Target: a substitution energy of 1.619 eV ± 0.100 eV, sought among 13 gold-doped crystals. Each candidate is a separate SevenNet-l3i5 calculation in SevenNet.

Earlier calculations give the following values of distance to the site's neighbours for the candidates:

\begin{tabular}{lrrr}
\hline
candidate & crystal structure & defect & mean distance to neighbours (Å) \\
\hline
FePt2MoSn2 & R3m & Au-doped, cell of 24 atoms & 2.702 \\
Li & R-3m & Au-doped, cell of 48 atoms & 2.897 \\
Nb3Pt & Pm-3n & Au-doped, cell of 32 atoms & 2.945 \\
Al2CuIr & P6\_3mc & Au-doped, cell of 32 atoms & 2.721 \\
Ta2O5 & Cmmm & Au-doped, cell of 28 atoms & 2.067 \\
AlIr & CsCl type & Au-doped, cell of 32 atoms & 2.666 \\
PtIr7 & C2/m & Au-doped, cell of 32 atoms & 2.792 \\
Ni3Pt & Cu3Au type & Au-doped, cell of 32 atoms & 2.609 \\
Ru & fcc & Au-doped, cell of 27 atoms & 2.776 \\
CdS & rock salt & Au-doped, cell of 32 atoms & 2.692 \\
ThOs2Si2 & I4/mmm & Au-doped, cell of 25 atoms & 2.556 \\
OsMo3 & Pm-3n & Au-doped, cell of 32 atoms & 2.847 \\
Mg4ZnO5 & R-3m & Au-doped, cell of 40 atoms & 2.307 \\
\hline
\end{tabular}

The choice was guided by earlier results for gold-doped crystals: where the distance to the site's neighbours is larger, the substitution energy is mostly lower. The search begins with Au-doped Ru, whose substitution energy comes out at 0.979 eV. Too low. Moving to a smaller distance to the site's neighbours, the search takes Au-doped Al2CuIr, at 2.721 Å, which returns 0.961 eV. The result for Au-doped Al2CuIr moved away from the target, against the rule of thumb, so distance to the site's neighbours does not decide the matter on its own. The search continues. To bring the value up, a candidate with a smaller distance to the site's neighbours is needed. Au-doped AlIr, whose distance to the site's neighbours is 2.666 Å, gives 1.666 eV. This crystal is therefore the one sought, and the search ends here.